Screening sheets that contain germanium for a target energy above the bulk

The question is which of 9 sheets that contain germanium has an energy above the bulk of 0.50 J/m², to within 0.01 J/m². The energy above the bulk is calculated for one candidate at a time with SevenNet-0+D3(BJ) in SevenNet.

The mean nearest-neighbour distance of each candidate is known from earlier calculations:

```
candidate            form  mean nearest-neighbour distance (Å)
LaYGeI2          2 layers                                 3.05
GaGeTe       single layer                                 2.52
CdGeBr6          2 layers                                 2.55
Ge2CO2           5 layers                                 1.85
MgGeBr6          2 layers                                 2.53
GeSn2Se6         2 layers                                 2.61
GeAsSe           2 layers                                 2.41
GeSn3Se7S    single layer                                 2.62
Si3Ge3As2P4  single layer                                 2.32
```

The choice is steered by earlier results for sheets that contain germanium, in which mean nearest-neighbour distance and energy above the bulk mostly move in opposite directions, a larger mean nearest-neighbour distance going with a lower energy above the bulk.

The first candidate is Si3Ge3As2P4, and its energy above the bulk comes out as 0.40 J/m². The value falls short, so we pick Ge2CO2, with a smaller mean nearest-neighbour distance of 1.85 Å. Result: 0.50 J/m². This crystal is the one sought, and the search ends.